At which biaxial strain in the (001) plane does the mean nearest-neighbour distance of Si7Sn5 (Cm) come to 2.4838 Å, within 0.0010 Å? PBEsol calculations in the unnamed plane-wave code were used to find out. The calculations could be set up at -1, 0, +1 and +2 % and at no other settings.

A first calculation at 0 % returned 2.4749 Å.

The last result was too low. The next setting, +1 %, was chosen on the side indicated by the fact that stretching a crystal usually moves its atoms apart. It gave 2.4841 Å. The result met the target of 2.4838 Å within the tolerance, so no further runs were made.